We want to find the share of Ag replaced by Au at which InAgIN (I2_12_12_1) has a lattice parameter c of 5.531 Å, give or take 0.002 Å. To get there, we run PET-MAD-S 1.6 in UPET. Keep in mind that the choices are 0, 25, 50, 75 and 100 %. We can't do a run at any other setting.

We start at 50 % and get 5.545 Å. We're over the target. To see which way things go, we try 75 %, and that gives 5.604 Å. That step took us further off, so we switch sides and try 25 %. It gives 5.530 Å. That's within the tolerance of the target, so we can stop here.